## Setting the strain along [110] under uniaxial stress for a target mean nearest-neighbour distance in BP (zinc blende)

We look for the strain along [110] under uniaxial stress that gives BP (zinc blende) a mean nearest-neighbour distance of 1.9584 Å, within 0.0002 Å, using PBEsol calculations in VASP 6.6.1. The available runs cover -2, -1, 0, +1 and +2 % and nothing in between.

We start at 0 % and obtain 1.9577 Å. The value so far is too low. Since stretching a crystal usually moves its atoms apart, the next setting to try is +2 %, which gives 1.9588 Å. Treating the change between the last two runs as linear, we expect the target near +1.3 %. The run at +1 %, the nearest available, gives 1.9583 Å. With the target reached within the tolerance, no further runs are needed. In total the search took three runs.